The question is which of 13 crystals that contain iridium has a density of 16.023 g/cm³, within 0.300 g/cm³. The density was calculated for one candidate at a time, with r2SCAN in the unnamed code. The mean atomic mass of each candidate is already known and is listed below.

```
candidate    structure  mean atomic mass (u)
NiPtIr2Si4          Pm                    94
Al2CoIr        Heusler                    76
AlCuIrRu          P4mm                    96
Ti3Ir3SiGe2         P3                    99
Ir4C             Pm-3m                   156
Al4Pt3Ir            R3                   111
CoIrSiGe          P2_1                    88
TaIrO4          P2_1/c                    73
Co3IrSi8          C2/m                    49
PtIrRu3Si5        P4mm                    83
AgIrSi2         Pmn2_1                    89
V7Ir            I4/mmm                    69
IrRu2        CdI2 type                   131
```

As a guide, earlier results for crystals that contain iridium suggest that a higher mean atomic mass usually goes with a higher density, and candidates are chosen on that basis. The calculation for Co3IrSi8, the first candidate, gives 6.244 g/cm³. Too low, so IrRu2 was next, as its mean atomic mass of 131 u is higher. The result was 15.863 g/cm³. This crystal is therefore the one that was sought.